Using VASP 6.6.1 at the PBE level, we searched for the biaxial strain in the (0001) plane giving HfMoN2 (P-6m2) a strain normal to the plane of -0.89 %, within 0.20 %. Calculations can only be run at the following settings: -2, -1, +1 and +2 %.

A first calculation at +2 % yields -1.58 %.

So far the result is too low, and a crystal that is stretched in a plane usually gets thinner across it. That points to +1 %, which gives -0.83 %.

Close enough to -0.89 %, so the search is complete.

For exactly -0.89 %, interpolation between the runs suggests about +1.08 %.